Finding the share of P replaced by As that gives GaIn3P4 (Amm2) a chosen lattice parameter a

The task is to find the share of P replaced by As at which the lattice parameter a of GaIn3P4 (Amm2) reaches 4.24 Å, within 0.01 Å. We answer this with MACE-MPA-0+D3(BJ) calculations in MACE 0.3.16. In this workflow the setting can take the values 0, 25, 50, 75 and 100 % and nothing in between.

The first run, at 75 %, gives 4.21 Å. Since the result is too low and a single point says nothing about the direction, we add a run at 50 %, which gives 4.19 Å.

Since the last step went the wrong way, we switch to 100 % and get 4.26 Å. Since 75 % and 100 % are neighbours and their results enclose 4.24 Å without either being within the tolerance, no available setting satisfies the criterion. The closest result, 4.26 Å, comes from 100 %. A straight line drawn between the two results meets the target at about 90 %.